### Setting the volume per atom of VS (Pnma) by varying the strain along [100] under uniaxial stress

Calculations with r2SCAN in VASP are used to find the strain along [100] under uniaxial stress at which VS (Pnma) has a volume per atom of 13.546 Å³, to within 0.006 Å³. Calculations are available for -1.6, -0.8, 0, +0.8 and +1.6 % only.

The first calculation, at -1.6 %, results in 13.470 Å³. It is known that stretching a crystal usually gives it more volume. As the current value is too low, 0 % is run next and gives 13.516 Å³. Linear estimation from the last two results gives about +1.04 %. At +0.8 %, the nearest setting available, 13.549 Å³ is obtained. The target of 13.546 Å³ is met within the tolerance, and the search is stopped.

The complete sequence of runs is given in the table below.

<table>
<tr><th>strain (%)</th><th>volume per atom (Å³)</th></tr>
<tr><td>-1.6</td><td>13.470</td></tr>
<tr><td>0</td><td>13.516</td></tr>
<tr><td>0.8</td><td>13.549</td></tr>
</table>